### FeS2 (Pnnm): setting the effective hole mass by strain along [001] under uniaxial stress

The question is which strain along [001] under uniaxial stress brings the effective hole mass of FeS2 (Pnnm) to 0.91 mₑ, within 0.01 mₑ. Calculations with r2SCAN in GPAW answer it. Runs are possible only at -0.8, 0, +0.8 and +1.6 %.

Run one is at 0 %. It gives 0.83 mₑ.
This undershoots the target. A second setting, +1.6 %, tests the direction. The result is 0.92 mₑ.
This is close enough to 0.91 mₑ. The search is complete.
An interpolation between the runs places an exact 0.91 mₑ at about +1.422 %.